## Tuning the density of SrRuO3 (cubic perovskite) by pressure

The aim is to find the pressure at which the density of SrRuO3 (cubic perovskite) reaches 6.643 g/cm³, within 0.020 g/cm³. Calculations with PBEsol in VASP answer this. Runs were possible only at the settings 0, 2.5, 5 and 10 GPa.

The starting point is 0 GPa. It gives 6.572 g/cm³.

The value obtained so far is too low. Since pressure raises the density, the search moves to 2.5 GPa. This run gives 6.656 g/cm³.

The tolerance is met, and the search stops after two runs.

An interpolation between the runs places an exact value of 6.643 g/cm³ near 2.11 GPa.